The task was to find a crystal with a band gap of 4.4 eV, within 0.2 eV, among 11 crystals of space group R32. Calculations used LDA in Quantum ESPRESSO 7.5, one crystal after another. The crystal structures had been relaxed with PBEsol before these calculations.

Each candidate came with a known mean atomic mass, shown below.

| candidate | mean atomic mass (u) |
|---|---|
| Sc2ZrPbO6 | 48 |
| ScAlO3 | 24 |
| Hf3Nb3Si2 | 109 |
| AlGaO3 | 29 |
| ScGaO3 | 33 |
| SrSc2HfO6 | 45 |
| SrSc2SnO6 | 39 |
| BaSc2ZrO6 | 41 |
| GaInO3 | 47 |
| SrZr3O6 | 46 |
| Fe4Se3S3 | 56 |

We relied on a trend seen in crystals of space group R32. Where the mean atomic mass was higher, the band gap was mostly smaller. The next candidate was picked on that basis.

The search began with BaSc2ZrO6, which gave 3.0 eV. The value fell short, so we moved to a lower mean atomic mass. ScAlO3, at 24 u, gave 4.3 eV. That result lay within the tolerance. This was the crystal looked for, found after two runs.